**On the minimum direct gap of crystals of space group Amm2 and the search for a target value**

The aim is to find, among 10 crystals of space group Amm2, a crystal whose minimum direct gap equals 1.8 eV to within 0.1 eV. Candidates are evaluated successively by rev-vdW-DF2 calculations with Quantum ESPRESSO.

The candidates and their known mean atomic mass are listed as follows.

| candidate | mean atomic mass (u) |
|---|---|
| Sn6SeS5 | 79.3 |
| AlBAsN | 31.7 |
| TaSn2SbO6 | 63.6 |
| Sn6Se5S | 94.9 |
| GaBAsN | 42.4 |
| In2ICl | 98.0 |
| CrWO6 | 41.5 |
| InBAsN | 53.6 |
| CrMoO6 | 30.5 |
| Al3B5N8 | 15.4 |

The choice of the next candidate is informed by earlier results for crystals of space group Amm2, in which the minimum direct gap tends to be smaller where the mean atomic mass is higher.

The search starts with Sn6SeS5, which gives 0.2 eV. This result is too low, so a crystal with a lower mean atomic mass is chosen next: CrMoO6, with a mean atomic mass of 30.5 u. It gives 2.0 eV. The linear estimate based on the preceding two results gives a mean atomic mass of roughly 35.9 u. We therefore calculate AlBAsN (31.7 u), the closest remaining candidate, and obtain 2.2 eV. Contrary to the rule of thumb, AlBAsN moved the result away from the target. Evidently the mean atomic mass does not account for everything, and the search goes on. With the result too high, GaBAsN is selected for its higher mean atomic mass (42.4 u). Its calculated value is 1.4 eV. From a straight line through the last two results, a mean atomic mass of about 37.0 u is expected to meet the target. The remaining candidate nearest to this is CrWO6, at 41.5 u, giving 1.8 eV. With this result, the desired crystal has been found after five runs in total.